## Screening crystals of two elements for a chosen Fermi velocity

The question was which of 15 crystals of two elements came to a Fermi velocity of 3.192 ×10⁵ m/s, within 0.200 ×10⁵ m/s. Candidates were calculated one after the other with PW91 in GPAW 26.7.0.

The table below records the volume per atom of the candidates, taken from earlier calculations.

```
candidate           volume per atom (Å³)
ZnSe (rock salt)                  19.250
Fe3Ge (Cu3Au type)                12.121
Fe3Sn (Fm-3m)                     13.615
WN (WC type)                      10.324
NiMo3 (Cu3Au type)                14.492
NiRu (P4/mmm)                     12.380
TiGa (P4/mmm)                     15.762
TiCu (CsCl type)                  14.673
HfCo (CsCl type)                  15.834
YSe (rock salt)                   23.890
NbNi3 (I4/mmm)                    12.369
FeNi3 (Cu3Au type)                11.118
LiBi (P4/mmm)                     24.144
SrHg (CsCl type)                  32.283
LaH2 (fluorite)                   15.049
```

For crystals of two elements, earlier results showed volume per atom and Fermi velocity rising together: where the volume per atom was larger, the Fermi velocity was mostly higher as well. The candidates were chosen accordingly.

Run 1 was on LaH2. The Fermi velocity came to 4.950 ×10⁵ m/s. To bring the value down toward the target, a smaller volume per atom was tried: FeNi3, at 11.118 Å³, which gave 2.916 ×10⁵ m/s. Fitting a straight line to the last two results pointed to a volume per atom of about 11.651 Å³. Next was Fe3Ge, with 12.121 Å³, the nearest available. Result: 2.545 ×10⁵ m/s. The run on Fe3Ge did not follow the rule of thumb and took the result away from the target. Other factors besides the volume per atom were at work. The search went on. Since the value was too low, the next candidate needed a larger volume per atom. Fe3Sn, at 13.615 Å³, was run and gave 3.270 ×10⁵ m/s. The value fell within the tolerance, so the search ended with this crystal.